The task is to find, among 15 crystals of two elements, a crystal with a quasiparticle mass enhancement of 1.52 to within 0.03. Each candidate is calculated in turn with PBEsol+DMFT in w2dynamics. All structures had previously been relaxed with r2SCAN, a different method from the one used for the properties. DMFT describes the paramagnet at 600 K.

The maximum instantaneous d-shell moment of each candidate is known from earlier calculations and is listed in the following table.

| candidate | structure | max. instantaneous moment of a d shell (μB) |
|---|---|---|
| TaNb | R-3m | 1.72 |
| Cr2C | I4/mcm | 1.89 |
| Nb2C | Pnnm | 1.69 |
| TiIr | CsCl type | 1.58 |
| NbO2 | rutile | 1.44 |
| RhRu | WC type | 1.62 |
| Ni2B | I4/mcm | 1.04 |
| VRh | CsCl type | 2.16 |
| V3Sn | Pm-3n | 1.96 |
| TaPd | CsCl type | 0.84 |
| Ru4W | I4/m | 1.57 |
| Cr2N | P-31m | 2.06 |
| Mo2C | CdI2 type | 1.75 |
| Mn5Si2 | R-3m | 2.52 |
| NbPt2 | I4/mmm | 1.68 |

For crystals of two elements, earlier results indicate that the quasiparticle mass enhancement is mostly larger where the maximum instantaneous d-shell moment is larger, and the search made use of this. For the first candidate, RhRu, the calculation gives 1.21. This is too low, so a crystal with a larger maximum instantaneous d-shell moment comes next: Cr2C, whose maximum instantaneous d-shell moment is 1.89 μB. It gives 1.25. Since the result lies below the target, we turn to a crystal with a larger maximum instantaneous d-shell moment, namely Cr2N (2.06 μB), which yields 1.54. That places it within the tolerance, and the search concludes after three runs.